**Adjusting share of Al replaced by Ga to reach a chosen formation energy in ScAl2InN4 (Imma)**

Goal: a formation energy of -0.92 eV/atom (tolerance 0.03 eV/atom) for ScAl2InN4 (Imma), by adjusting the share of Al replaced by Ga. Method: PBEsol in VASP 6.6.1. My runs are restricted to a fixed set of settings, namely 0, 25, 50, 75 and 100 %.

Starting point: 0 %, result -1.07 eV/atom.

Because the first result was too low at the extreme setting, only one side of the range is left to search. I took 25 % next and obtained -0.93 eV/atom. The result lies within the tolerance of the target, so no further runs are needed.